Sought is the strain along [001] under uniaxial stress at which Ge5C3 (P-43m) has a transverse strain of 0.30 %, within 0.05 %. Calculations with PBE in VASP are used. Runs are restricted to -2, -1, +1 and +2 %, and no other settings can be used.

The calculation at +1 % yields -0.25 %. It is known that a crystal that is stretched in one direction usually shrinks across it. With the current value too low, -2 % was therefore chosen next, and 0.53 % was obtained. From a straight line through the last two results, the target is expected at about -1.1 %. The run at -1 %, the nearest possible, gives 0.27 %. With this, 0.30 % is matched within the tolerance after three runs, and the search is closed.